# Finding a crystal with a given ionisation energy among films with (11-20) faces

The search runs over 12 films with (11-20) faces. The target ionisation energy is 6.1 eV, within 0.1 eV. One candidate at a time gets a PBEsol calculation in the unnamed plane-wave code. Earlier calculations already give the band gap for each candidate. The table shows them.

| candidate | crystal structure | film | band gap (eV) |
|---|---|---|---|
| GaIn4Sb5(11-20) | R3m | 9.1 Å | 0.67 |
| In3AsPN(11-20) | P3m1 | 6.0 Å | 0.51 |
| BaAgP(11-20) | P6_3/mmc | 8.9 Å | 0.63 |
| LiGdSe2(11-20) | R-3m | 6.1 Å | 0.28 |
| GeSnPb3C3(11-20) | P3m1 | 7.9 Å | 0.37 |
| Cd2H2BrClO2(11-20) | P3m1 | 5.5 Å | 2.65 |
| Al2In2P3N(11-20) | P3m1 | 9.6 Å | 0.84 |
| BeCdHgSe3(11-20) | P3m1 | 4.1 Å | 2.01 |
| CsVBr3(11-20) | P6_3/mmc | 7.5 Å | 0.31 |
| Mg2Zn2CdS5(11-20) | R3m | 5.9 Å | 2.56 |
| Be3CdSeS3(11-20) | R3m | 7.2 Å | 2.26 |
| InBP2(11-20) | R3m | 7.3 Å | 0.54 |

Earlier results for films with (11-20) faces show a trend. Those with a larger band gap mostly have a higher ionisation energy. We use this to guide the choice. We start with InBP2(11-20). The result is 5.0 eV. Below target. We go to BeCdHgSe3(11-20), with its larger band gap of 2.01 eV, and get 5.9 eV. Draw a straight line through the last two results. It puts the target at a band gap of about 2.34 eV. Of the crystals left, Be3CdSeS3(11-20) comes nearest, at 2.26 eV. It gives 5.7 eV. The result for Be3CdSeS3(11-20) moved away from the target. That goes against the rule of thumb. So the band gap is not all that matters. We fell short. So we pick Mg2Zn2CdS5(11-20), which has a larger band gap of 2.56 eV. The result is 6.1 eV. This meets 6.1 eV within the tolerance. So the search has found its crystal.